The aim here is to find the biaxial strain in the (001) plane at which the density of ZnCu2GeTe4 (I-42m) reaches 6.104 g/cm³ within 0.005 g/cm³, using LDA calculations in VASP. Runs are available at 0, +0.8, +1.6 and +2.4 % and at no other settings, which means the setting in question can only be one of these.

The first run, at 0 %, gives 6.211 g/cm³. It is known that stretching a crystal usually lowers its density. With the current value too high, this pointed the search toward +0.8 %, and the run there gave 6.174 g/cm³. Drawing a straight line through the two most recent points puts the target at roughly +2.31 %, and the run at +2.4 %, the nearest available setting, yields 6.106 g/cm³. Since the value is within the tolerance, the search ends at this run, having used three runs in total.